Out of 11 crystals that contain copper, we want the one with a volume per atom of 27.097 Å³, within 0.600 Å³. Candidates are calculated in turn with PBEsol, using VASP 6.6.1. This table gives the known mean atomic mass for every candidate.

```
candidate,structure,mean atomic mass (u)
CuI,wurtzite,95.22
Al8CoCu3,C2,38.79
CdCu2GeTe4,Fmm2,102.82
ZnCu2GeTe4,Aem2,96.94
Co2Cu3Ag,Pm,69.40
NiCu5,P4/mmm,62.74
CaCuTeO,Pmmm,61.81
NiCu5,P-3m1,62.74
Al7CoCu4,Cmm2,41.83
La4Al12CuAgAu2,I4mm,72.24
CuAgAu4Sn6,P3m1,139.30
```

For crystals that contain copper, earlier results point to a pattern: when the mean atomic mass is higher, the volume per atom is mostly larger as well. We choose candidates with that in mind.

The first candidate is La4Al12CuAgAu2, and its volume per atom comes out as 20.178 Å³. Since that is too low, we choose CdCu2GeTe4, with a higher mean atomic mass of 102.82 u, and obtain 28.040 Å³. From the last two results, a straight line gives a mean atomic mass of about 99.15 u. Closest among the rest is ZnCu2GeTe4 at 96.94 u, which gives 26.819 Å³. The search stops with this crystal, since it is the one we were looking for.